This report covers a search for the biaxial strain in the (110) plane that gives CeMo2Si2C (P4/mmm) a volume per atom of 16.462 Å³ within 0.020 Å³, based on MACE-MPA-0 calculations in MACE. The available settings are limited to 0, +0.5, +1 and +1.5 %, and no runs are possible in between.

The first run, at 0 %, gives 16.159 Å³. The result so far is too low, and stretching a crystal usually gives it more volume. On that basis the search continues with +1 %, which returns 16.362 Å³. Fitting a straight line to the last two results puts the target near +1.49 %. A run at +1.5 %, the nearest available setting, yields 16.468 Å³. This is within tolerance of the target, and the search ends.